Setting the surface energy of WSiGe (Cmcm) by variation of thickness of a film with (001) faces

Target: surface energy of WSiGe (Cmcm) equal to 1.874 J/m², within 0.006 J/m². The thickness of a film with (001) faces needed is found from PBE calculations in CP2K. Calculations can be carried out at 4.6, 6.9, 9.2 and 11.5 Å and at no other settings.

Starting at 4.6 Å, a value of 1.807 J/m² is found.

Since the first run, at the outermost setting, came out too low, the search is confined to the settings on one side of it. The next run, at 9.2 Å, gave 1.901 J/m².

The target lies between the results at 4.6 Å and 9.2 Å, so 6.9 Å is taken next. It gives 1.877 J/m².

This meets the target of 1.874 J/m² within the tolerance. No further runs were made.